### Setting the band gap of ScGa2InO6 (Cm) by adjusting the biaxial strain in the (001) plane

Here I determine the biaxial strain in the (001) plane at which ScGa2InO6 (Cm) reaches a band gap of 1.51 eV, within 0.02 eV, by calculation with LDA in SIESTA 5.4.2. Before these calculations, I relaxed the crystal structures with PBE. Runs are only possible at -1, 0, +1 and +2 %.

At 0 % I obtain 1.75 eV.
Too high. I need a second run to see which way to move, and at +2 % I obtain 1.50 eV.
That is close enough to the target of 1.51 eV, and I stop.
If I interpolate between the runs, the value 1.51 eV falls at about +1.92 %.